# Finding the right biaxial strain in the (001) plane for a chosen volume per atom in CaAg (Cmcm)

We look for the biaxial strain in the (001) plane that gives CaAg (Cmcm) a volume per atom of 27.02 Å³, within 0.02 Å³. Each run is an r2SCAN calculation in VASP 6.6.1. Runs were possible at a fixed set of settings only. These were -0.5, 0, +0.5 and +1 %.

A first calculation at 0 % gives 26.88 Å³. The search tries +1 % next and gets 27.18 Å³. The reason for this choice is simple. The value was too low, and stretching a crystal usually gives it more volume. A straight line through the last two runs hits the target at about +0.47 %. The nearest available setting is +0.5 %. It gives 27.03 Å³. The value is within the tolerance. No further runs are needed.